For Zn6Hg2SeS7 (P3m1), the band gap is to be brought to 0.847 eV, within 0.009 eV, by varying the biaxial strain in the (11-20) plane. Calculations with PBE+U in VASP 6.6.1 supply the values. Prior to the calculations, each structure was relaxed using PBE. Only the settings -2, -1, 0, +1 and +2 % can be computed.

Run one is made at +2 % and gives 0.661 eV. A value too low at the extreme setting leaves settings on one side only. Of these, 0 % comes next. Its result is 0.848 eV. This is within the tolerance, and the search ends. An interpolation between the runs places the exact value of 0.847 eV near +0.01 %.